Looking through crystals of space group I4/mmm for a crystal of the right Fermi velocity

We want to find, among 9 crystals of space group I4/mmm, one with a Fermi velocity of 3.853 ×10⁵ m/s (within 0.500 ×10⁵ m/s). Each candidate is calculated in turn using WC in FLEUR. For the structures themselves, a relaxation with r2SCAN was done first, and these calculations start from it. The table below lists the mean atomic mass of each candidate, which is known in advance.

```
candidate  mean atomic mass (u)
Cu2Pt                     107.4
InAg3                     109.6
NbNi3                      67.2
Pd                        106.4
In                        114.8
AlAu2                     140.3
CuF                        41.3
VAl3                       33.0
Sn                        118.7
```

To choose the next candidate, it helps that for crystals of space group I4/mmm a higher mean atomic mass has mostly gone with a higher Fermi velocity in earlier results.

The first candidate is CuF, with a Fermi velocity of 1.830 ×10⁵ m/s. Too low, so the next choice is NbNi3, whose mean atomic mass is higher at 67.2 u. The result is 4.006 ×10⁵ m/s. So NbNi3 is the answer, with 4.006 ×10⁵ m/s. In total this needed two runs.